Question: at which biaxial strain in the (10-10) plane does the in-plane stress of Sb (R-3m) reach −0.738 GPa, within 0.100 GPa? Calculations with PBEsol in the unnamed code answer it. The calculations can be done at -2, -1, +1 and +2 % and at no other setting.

A first calculation at +2 % yields 1.332 GPa.

Because more stretching needs more tensile stress and the current value is too high, the next setting to try is −1 %. This yields −0.670 GPa.

That meets the tolerance, and the search stops after two runs.